## Finding the strain along [0001] under uniaxial stress at which GaAlAs2 (R3m) reaches a target volume per atom

This section seeks the strain along [0001] under uniaxial stress that brings the volume per atom of GaAlAs2 (R3m) to 22.943 Å³, within 0.020 Å³. The calculations are done with PET-OMat-S+D3(BJ) in UPET 0.3.1. Only the settings -1.5, -0.75, 0, +0.75 and +1.5 % were available for the runs.

First, 0 % is tried, giving 22.855 Å³. It is known that stretching a crystal usually gives it more volume. With the present value too low, the next run therefore uses +0.75 %, which yields 22.955 Å³. This is within the tolerance, so the search ends here. Between the runs, interpolation places exactly 22.943 Å³ at about +0.660 %.